# Adjusting the biaxial strain in the (001) plane until LiSbO2 (Pmma) has the wanted mean nearest-neighbour distance

The question is at which biaxial strain in the (001) plane the mean nearest-neighbour distance of LiSbO2 (Pmma) reaches 2.0221 Å, within 0.0010 Å. I answer it with PBE calculations in VASP. I can run the calculations at 0, +1, +2 and +3 % and at no other settings.

I start at 0 % and get 2.0423 Å.
The first run was made at an extreme of the available settings, and the value obtained was too high. Only the settings on one side therefore remain, and +2 % is taken next. It gives 2.0280 Å.
A straight line through the last two results points to about +2.8 %. I run +3 %, the closest setting available, and it gives 2.0222 Å.
That is within the tolerance, and the search stops here.